The search is for a crystal among 11 crystals that contain aluminium whose effective hole mass is 0.9 mₑ, within 0.1 mₑ. Candidates are calculated one at a time with AM05 in SIESTA. The table below lists the band gap of each candidate, taken from calculations made earlier.

| candidate | structure | band gap (eV) |
|---|---|---|
| AlGa2N3 | Cm | 2.591 |
| AlIn2As3 | Imm2 | 0.404 |
| NaAlCd2Te4 | I-42m | 1.273 |
| Ga3AlN4 | P3m1 | 2.345 |
| NaAl2AgTe4 | I-4 | 1.575 |
| AlGaO3 | R3c | 3.656 |
| YScAl2O6 | R32 | 4.062 |
| AlGaIn2N4 | I-4 | 1.068 |
| Na2AlGaS4 | I-4 | 3.170 |
| Al2In3BP6 | Cm | 0.498 |
| Al2GaAsP2 | Cm | 1.378 |

Previous results for crystals that contain aluminium show band gap and effective hole mass rising mostly together, those with a larger band gap having a larger effective hole mass. This guides the selection.

The calculation for the first candidate, AlGa2N3, yields 0.5 mₑ. The result is too low. The next candidate therefore has a larger band gap: YScAl2O6, at 4.062 eV, which gives 0.9 mₑ. The value matches 0.9 mₑ within the tolerance, so this is the crystal sought.